The search covers 12 films with (010) faces, looking for a minimum direct gap of 1.7 eV with a tolerance of 0.1 eV. Each candidate is calculated separately with r2SCAN in the unnamed plane-wave code. Earlier calculations provide the mean nearest-neighbour distance of all candidates, as summarized below.

```
candidate        crystal structure                     film  mean nearest-neighbour distance (Å)
GaInAsP(010)                    Cm                    8.2 Å                                2.418
RuAs2(010)                    Pnnm                   12.3 Å                                2.421
Al2In2PN3(010)                  Cm                    3.5 Å                                1.912
GeSnSb2Te5(010)                 Cm                   12.4 Å                                2.808
Sc4AlN5(010)                  Immm                    8.9 Å                                2.145
ScTaO4(010)                   P2/c                   11.3 Å                                1.930
Sr2MgSb2(010)               Cmc2_1                    8.8 Å                                3.013
Mg2TaN3(010)                  C2/m                   13.9 Å                                2.073
AlGaInAs3(010)                   –  10 Å, As at the surface                                2.488
Ta2O5(010)                    Pmmn                   19.7 Å                                1.905
Li2PdO2(010)                  Immm                    3.8 Å                                1.919
ScAlIn2N4(010)                  Cm                    6.8 Å                                1.954
```

Within films with (010) faces, those with a larger mean nearest-neighbour distance have mostly shown a smaller minimum direct gap in earlier results, and the selection follows this rule.

Calculation starts with Sr2MgSb2(010), whose minimum direct gap comes out at 1.2 eV.

The next candidate, GeSnSb2Te5(010), has a smaller mean nearest-neighbour distance of 2.808 Å, chosen because the last result was too low. Its result is 0.7 eV.

The step to GeSnSb2Te5(010) led away from the target, against the rule of thumb, so the mean nearest-neighbour distance cannot be the whole story. The search carries on. With the result below the target, the search moves to a smaller mean nearest-neighbour distance and takes AlGaInAs3(010) (2.488 Å), which gives 1.4 eV.

A linear estimate from the last two results places the target near a mean nearest-neighbour distance of 2.351 Å. The closest remaining candidate is GaInAsP(010) (2.418 Å), which yields 1.8 eV.

This crystal is the one sought, which ends the search after four runs.